## Tuning the density of SiC (NiAs type) through the strain along [11-20] under uniaxial stress

The aim of this part of the work was to locate the strain along [11-20] under uniaxial stress for which the density of SiC (NiAs type) equals 4.018 g/cm³ within a tolerance of 0.006 g/cm³. The calculations were carried out with CHGNet 0.3.0 in the chgnet package. Since runs are possible only at -2, -1, 0, +1 and +2 %, the answer is restricted to these values.

An initial calculation at 0 % yields 3.957 g/cm³.
It is known that stretching a crystal usually lowers its density. As the current result was too low, this pointed to -2 % as the next setting, and the run there gave 4.015 g/cm³.
This is close enough to the target of 4.018 g/cm³ to fall within the tolerance, which ended the search.